The search is among 12 crystals of three elements. The target is a maximum atomic spin moment of 1.80 μB, within 0.09 μB. Calculations are made singly, with HSE06 in the unnamed plane-wave code. Before these calculations, the structures had been relaxed with PBEsol. Values of density of states near the Fermi level from earlier calculations are available for all candidates. They are shown here.

```
candidate  structure  DOS within 0.2 eV of the Fermi level (states/eV per atom)
MnNiGe      P6_3/mmc                                                       0.26
MnCoGe      P6_3/mmc                                                       0.22
Mn4Co3Pd      P4/mmm                                                       0.55
FeNiPd2       P4/mmm                                                       0.48
Co2ReSi      Heusler                                                       0.23
Mn4Co3Ni      P4/mmm                                                       0.50
Mn2SiGe         P2_1                                                       0.30
LaMnGe        P4/nmm                                                       0.37
Mn4Co3Pt      P4/mmm                                                       0.54
GaCo3Ge2      P6/mmm                                                       0.21
Cr2CoSe4        C2/m                                                       0.20
Mn3CdGe2      P6/mmm                                                       0.36
```

Among crystals of three elements, a higher density of states near the Fermi level has mostly been found together with a larger maximum atomic spin moment. The choice of candidates is guided by this. For FeNiPd2, taken first, a maximum atomic spin moment of 3.70 μB is found. Too high a value is found. Next comes Co2ReSi, whose density of states near the Fermi level is lower, at 0.23 states/eV per atom. The result is 1.76 μB. This is the crystal that was looked for, and the search ends.